At which biaxial strain in the (001) plane does the volume per atom of GeSn2Pb5 (Pmm2) reach 37.43 Å³, give or take 0.04 Å³? Calculations with PBEsol in GPAW 26.7.0 can answer that. Runs are possible at 0, +1, +2 and +3 %, and at no other settings.

The first run, at +1 %, gives 36.97 Å³. With the current value too low, we can use a simple physical fact. Stretching a crystal usually gives it more volume. Following this, the search moves to +3 % and obtains 37.43 Å³. With this result inside the tolerance, the search is complete after two runs.